Which pressure gives ZrWN2 (P4/mmm) a lattice parameter a of 3.153 Å within 0.001 Å? Runs with PBE in VASP 6.6.1 answer this. Calculations can be run at 0, 1.5, 3 and 4.5 GPa and at no other settings.

At 0 GPa the value is 3.158 Å. The result is too high, and pressure usually shortens the lattice parameters. The search therefore continues with 3 GPa, giving 3.148 Å. The last two runs, joined by a straight line, put the target near 1.5 GPa. At 1.5 GPa, the closest setting available: 3.153 Å. That matches 3.153 Å within tolerance, and the search stops here, after three runs.